### Search over biaxial strain in the (0001) plane for a chosen volume per atom of GaBO3 (R-3c)

The target was a volume per atom of 8.94 Å³ for GaBO3 (R-3c), within 0.02 Å³, reached by varying the biaxial strain in the (0001) plane. The calculations used PBEsol in VASP. Runs were possible only at 0, +1, +2 and +3 %.

A first calculation at 0 % returned 8.62 Å³.

The last value came out too low. As stretching a crystal usually gives it more volume, the appropriate side was clear, and +2 % produced 8.83 Å³.

From a straight line through the last two points, the target lay at about +3.0 %. A run at the nearest available setting, +3 %, returned 8.94 Å³.

This was close enough to 8.94 Å³ to end the search. In total it took three runs.

For reference, each run is listed below in order of execution.

```
strain (%)  volume per atom (Å³)
0                           8.62
2                           8.83
3                           8.94
```